## Search among crystals that contain sulfur for a target mean nearest-neighbour distance

The task is to find which of 9 crystals that contain sulfur has a mean nearest-neighbour distance of 2.9411 Å, to within 0.0300 Å. The mean nearest-neighbour distance is calculated for one candidate at a time with PBEsol in VASP.

Known values of mean atomic mass for the candidates are as follows.

| candidate | mean atomic mass (u) |
|---|---|
| Zn3Si2GeC3S3 (P31m) | 38 |
| Ti4SN4O (Cm) | 30 |
| ZnHgS2 (Cm) | 83 |
| Zn6TeSeS4 (P3m1) | 61 |
| AlCuS2 (R3m) | 39 |
| Ge3Sn3Te2Se3S (Amm2) | 92 |
| La2SeS (P4/mmm) | 97 |
| FeCu2GeS4 (I-42m) | 48 |
| FeCo3S8 (R-3) | 41 |

In crystals that contain sulfur, earlier calculations show the mean nearest-neighbour distance tending to be larger when the mean atomic mass is higher. Candidates are chosen with this in mind. Starting with Ti4SN4O, the mean nearest-neighbour distance comes out at 1.9073 Å. The value falls short of the target. We therefore moved to La2SeS, whose mean atomic mass is higher at 97 u, and obtained 2.9577 Å. This crystal fits the target, and the search stops here.